The aim here is to find the biaxial strain in the (001) plane at which KAu3S2 (C2/m) has a minimum direct gap of 2.21 eV to within 0.01 eV. We address this with HSE06@PBE in GPAW. All structures were taken from an earlier relaxation with PBE. Runs are available at -2.25, -1.5, -0.75 and 0 % and at no other settings.

A first run at −0.75 % returns 2.16 eV.

The value lies below the target. With only one point we cannot tell the direction, so we tried −2.25 % next and obtained 1.95 eV.

This was a step in the wrong direction. Going to the other side instead, at 0 %, gives 2.21 eV.

This meets the target of 2.21 eV within the tolerance, which concludes the search.